Which biaxial strain in the (0001) plane gives NaLiTaNbO6 (R3) a minimum direct gap of 3.292 eV, within 0.006 eV? Each run is a PBE calculation in VASP. Runs are limited to -2.4, -1.6, -0.8 and 0 %.

Starting at −1.6 %, the result is 3.329 eV. Too high. One run does not show which way to go, so a second run is made at −2.4 %: 3.364 eV. Drawing a straight line through the last two results gives about −0.75 %. −0.8 % is the nearest setting and yields 3.290 eV. This meets the target within the tolerance, and no further runs are needed.